Finding the strain along [100] under uniaxial stress that gives Ge2Sn2Te3Se (Pm) a chosen minimum direct gap

Our goal: tune the strain along [100] under uniaxial stress until the minimum direct gap of Ge2Sn2Te3Se (Pm) comes to 0.486 eV, to within 0.004 eV. Each run is an rSCAN calculation done in GPAW. Before any of this, the structures had already been relaxed with rev-vdW-DF2. Keep in mind that runs are possible only at -2.25, -1.5, -0.75 and 0 %, and at no other setting.

We begin at 0 %, which gives 0.543 eV. Starting at the edge of the available settings gave a value above what we want. Nothing lies past that edge, so the search can only continue inward, with -1.5 %. That run gives 0.483 eV. That is within the tolerance of the target, so the search ends here.